**Crystals that contain silicon: picking a crystal with the desired band gap**

There are 10 crystals that contain silicon to choose from, and the goal is a band gap of 5.607 eV within 0.200 eV. Candidates are calculated in turn with PBEsol in the unnamed code.

Earlier calculations already provide the mean nearest-neighbour distance of all candidates:

| candidate | structure | mean nearest-neighbour distance (Å) |
|---|---|---|
| LaSi2Ge2 | P-3m1 | 2.5736 |
| Cu2HgSiSe2S2 | Fmm2 | 2.2781 |
| MgSi | P-1 | 2.5579 |
| SiO2 | P4_12_12 | 1.6188 |
| NiPtSi2 | Pmn2_1 | 2.3437 |
| Sr3Si2P4 | C2/c | 2.5083 |
| SiO2 | P6_522 | 1.6099 |
| Co3RuSi3Ge | R3 | 2.3285 |
| HfTa5Si3C3 | Cm | 2.2614 |
| TiSi2GeO8 | C2 | 1.6507 |

Earlier results for crystals that contain silicon show that those with a larger mean nearest-neighbour distance mostly have a smaller band gap. That guides the choice of the next candidate. The first candidate is TiSi2GeO8, with a band gap of 4.471 eV. The result is below the target, so I moved to a crystal with a smaller mean nearest-neighbour distance, namely SiO2 (P6_522) at 1.6099 Å. It gives 5.737 eV. That matches the target within the tolerance, so the search stops with this crystal.